This search looks among 13 crystals of space group R-3m for one whose formation energy equals -0.2352 eV/atom, within 0.0500 eV/atom. Candidates are calculated one after the other with MACE-MPA-0 in MACE 0.3.16. The table below lists the mean nearest-neighbour distance of each candidate, taken from earlier calculations.

```
candidate,mean nearest-neighbour distance (Å)
Zr2Ta3N5,2.24
Nb4AlN5,2.16
Zr4WC5,2.30
TaNb3C2N2,2.23
Hf4MoN5,2.24
Zn4CdNiAu2,2.61
Cs4TiSnI12,3.16
TaNbGa2Fe4,2.58
LaAgO2,2.17
Zr3NbC2N2,2.29
In4CoAu,2.68
Mn2PI,2.58
Mg2ZnPt3,2.66
```

Previous results for crystals of space group R-3m point to a common trend, in which candidates with a larger mean nearest-neighbour distance mostly have a higher formation energy. This trend is used to pick the next candidate. The first crystal to be calculated is Nb4AlN5, and the result is -0.9562 eV/atom. Since the value is too low, a candidate with a larger mean nearest-neighbour distance is chosen next. This is TaNbGa2Fe4, whose mean nearest-neighbour distance is 2.58 Å, and its result is -0.2541 eV/atom. The search is complete after two runs, because this crystal matches the target within the tolerance.